Finding the pressure that gives Cu (hcp) a chosen Fermi velocity

The pressure is adjusted until the Fermi velocity of Cu (hcp) lies within 0.01 ×10⁵ m/s of 9.74 ×10⁵ m/s. Each run uses PBEsol as implemented in GPAW. The calculations are available only at the following settings: 0, 3, 6 and 9 GPa.

Starting at 0 GPa, the calculation returns 9.64 ×10⁵ m/s. The first run was made at an extreme setting. Its result was too low. This left only the settings on one side as candidates. The next choice was 6 GPa, which gave 9.71 ×10⁵ m/s. A linear estimate puts the target at roughly 8.6 GPa. The nearest setting, 9 GPa, gives 9.74 ×10⁵ m/s. The result meets the target of 9.74 ×10⁵ m/s within the tolerance. No further run is needed, and the search ends after three runs.